## Finding the biaxial strain in the (001) plane that gives Sr2MgWO6 (I4/m) a target maximum zone-centre phonon frequency without LO shift

For Sr2MgWO6 (I4/m), the biaxial strain in the (001) plane is varied until the maximum zone-centre phonon frequency without LO shift reaches 870.3 cm⁻¹ within 1.0 cm⁻¹. Each run is an r2SCAN calculation in the unnamed code. The data set covers -3, -2, -1 and 0 % and no intermediate settings.

The search opens with a run at 0 %, which gives 853.1 cm⁻¹. A first run at the edge of the range gave a value that was too low. Because settings remain on one side only, -1 % is tried next. It gives 861.0 cm⁻¹. A straight line through the last two runs reaches the target at about -2.2 %. The nearest available setting is -2 %, which gives 871.0 cm⁻¹. Since this lies within the tolerance of the target, no further runs are needed.